Searching crystals of space group P-6m2 that contain iridium for a chosen density of states near the Fermi level

Among 11 crystals of space group P-6m2 that contain iridium, we looked for a crystal whose density of states near the Fermi level came to 1.7 states/eV per atom, to within 0.1 states/eV per atom, running PBE in FLEUR MaX-R8.1 for one candidate at a time. The geometries came from an earlier relaxation with PBEsol.

This was the mean atomic mass we already knew for each candidate:

| candidate | mean atomic mass (u) |
|---|---|
| Al3Ir | 68 |
| Pt3Ir | 194 |
| Ga6CuIr | 84 |
| Co3Ir | 92 |
| Pd2IrRuGe2 | 109 |
| Cu6RhIr | 85 |
| Ir4SiGe | 145 |
| RhIr3 | 170 |
| IrMo3 | 120 |
| Ag3Ir | 129 |
| IrRu3 | 124 |

Earlier work on crystals of space group P-6m2 that contain iridium had shown that a higher mean atomic mass mostly meant a higher density of states near the Fermi level, so we chose accordingly.

We picked Pd2IrRuGe2 to start with, and it came out at 0.7 states/eV per atom.

With the result below the target, we chose Pt3Ir, which had a higher mean atomic mass at 194 u, and got 1.7 states/eV per atom.

That matched 1.7 states/eV per atom, which made this the crystal we had been after.